**Searching crystals that contain niobium for a target mean nearest-neighbour distance**

The aim was to find, among 10 crystals that contain niobium, a crystal with a mean nearest-neighbour distance of 2.75 Å within 0.02 Å. Calculations used SevenNet-0 in SevenNet 0.13.0, one candidate after another. The known mean atomic mass of every candidate is listed below.

```
candidate,structure,mean atomic mass (u)
Hf3NbO8,Cmmm,63.03
SrNb2PbO6,P4/mmm,57.66
TiNbCo4,Pmma,62.75
NbInO4,Cmmm,45.29
Sr2HfNbO6,P2_1/c,54.26
Ta2NbVO8,Cmm2,52.81
NbMo2,I4/mmm,94.94
Ta2NbMoO8,P-1,56.56
TiNb2C3,Immm,44.95
NaLiNb2Se6,R32,68.96
```

Among crystals that contain niobium, a higher mean atomic mass mostly goes with a larger mean nearest-neighbour distance, according to earlier results. This trend guided the search.

1. The first candidate is TiNb2C3. Its mean nearest-neighbour distance is 2.21 Å.
2. To raise the result, we chose Hf3NbO8, whose mean atomic mass is higher (63.03 u). This gives 2.19 Å.
3. With Hf3NbO8, the value moved away from the target. The mean atomic mass is therefore not all that matters, and we continued the search. To raise the result, we chose NbMo2, whose mean atomic mass is higher (94.94 u). This gives 2.75 Å.

The result is within the tolerance, so the search ends with this crystal after three runs.